# Selection of a crystal from crystals that contain silicon by its density

A density of 7.68 g/cm³, with a tolerance of 0.20 g/cm³, is to be found among 13 crystals that contain silicon. Each candidate is calculated separately with LDA in Quantum ESPRESSO. Already known for each candidate is the mean atomic mass, as listed here:

| candidate | structure | mean atomic mass (u) |
|---|---|---|
| SiGeSn2O8 | I-4 | 38.84 |
| Sr3Ga3Si2GeH3 | R3 | 50.32 |
| ZrHfSiB | P4/mmm | 77.15 |
| LaOs2Si2 | I4/mmm | 115.11 |
| Y2Si2O7 | C2/m | 31.45 |
| FeSi | P2_13 | 41.97 |
| Mg2TiSiO6 | R3 | 22.06 |
| CoSi | C2/m | 43.51 |
| CoPtRu2Si8 | P2/m | 56.74 |
| ZrCo6Si4Ge2 | P3m1 | 54.03 |
| ScCu2Si2 | I4/mmm | 45.64 |
| MoSi2C3 | P3m1 | 31.36 |
| HfTaSi2 | P4/mmm | 103.90 |

Earlier results for crystals that contain silicon indicate that those with a higher mean atomic mass mostly have a higher density, and the choice was guided by this.

The search begins with CoSi. Its density comes out as 7.00 g/cm³. Too low a value is obtained, so the search moves to a higher mean atomic mass. ZrCo6Si4Ge2, at 54.03 u, gives 7.64 g/cm³. The result lies within tolerance, so this is the crystal being searched for.